A target minimum direct gap among crystals that contain aluminium

The aim here is to find, among 11 crystals that contain aluminium, one with a minimum direct gap of 7.447 eV to within 0.200 eV. Each candidate is calculated in turn using PBE0@PBE in GPAW 26.7.0. Before these calculations, all structures were relaxed with PBEsol. For guidance, the table below gives the known mean atomic mass of every candidate.

| candidate | structure | mean atomic mass (u) |
|---|---|---|
| Al3GaO6 | R3 | 24.7 |
| TaAlO4 | Pbcn | 45.3 |
| YAl2InN4 | I-4 | 39.2 |
| Al3Sb2P | I-4m2 | 59.2 |
| AlGa2N3 | Imm2 | 34.7 |
| AlGa3P4 | Amm2 | 45.0 |
| Al2InAs2P | Cm | 58.3 |
| AlBiS3 | P2_1/m | 66.4 |
| GaAlN2 | Pmn2_1 | 31.2 |
| Y2AlGaN4 | P3m1 | 41.3 |
| BaAlGaO3F2 | P-62c | 40.0 |

Earlier results for crystals that contain aluminium show that those with a higher mean atomic mass mostly have a smaller minimum direct gap, which helps guide the choice here.

Starting with Y2AlGaN4, the calculation gives 3.642 eV. With the result below the target, we try Al3GaO6, whose mean atomic mass of 24.7 u is lower. Its result is 7.439 eV. So this crystal is the one sought, found in two runs.